For HfGeSn2O8 (Pmmm), we look for the biaxial strain in the (100) plane that brings the mean nearest-neighbour distance to 2.0192 Å, allowing a tolerance of 0.0020 Å. Each run is a PBEsol calculation in ABINIT. We are restricted here to a fixed set of settings, namely -1.6, -0.8, 0, +0.8 and +1.6 %.

We begin at 0 %, which gives 2.0051 Å. We know that stretching a crystal usually moves its atoms apart. With the current value too low, this points to +0.8 % as the next setting, and the run there gives 2.0125 Å. A straight line through the last two runs reaches the target at about +1.52 %. The nearest setting available is +1.6 %, which gives 2.0181 Å. That lies close enough to the target of 2.0192 Å, and the search is complete after three runs.